Among 14 crystals of space group Pmm2 that contain carbon, one with a density of 5.4 g/cm³ is sought. The tolerance is 0.3 g/cm³. Candidates are calculated one after another with PET-OMat-S in UPET. The table below lists the known mean atomic mass of each candidate.

| candidate | mean atomic mass (u) |
|---|---|
| WMoSiC | 79.97 |
| TaVCN | 64.48 |
| NbWSiC | 79.21 |
| HfSi5Ge2C4 | 42.68 |
| Zn6B2C3O3 | 35.57 |
| SnGeSiC | 57.86 |
| TiGeSnC | 62.80 |
| SiGe4C3 | 44.33 |
| SiGe2C | 46.34 |
| AlC2N | 16.25 |
| NbW3C2N2 | 87.06 |
| MgGaB2C2 | 23.28 |
| Si5Ge2C | 37.21 |
| Na2PC2N | 19.16 |

Within crystals of space group Pmm2 that contain carbon, the density is mostly higher where the mean atomic mass is higher. This rule from earlier results directs the search.

The first candidate is SiGe2C. Its density comes out as 4.5 g/cm³.

This result is too low. A crystal with a higher mean atomic mass is therefore next. This is SnGeSiC, with a mean atomic mass of 57.86 u. It gives 5.1 g/cm³.

This value is close enough to the target. No further crystal is checked.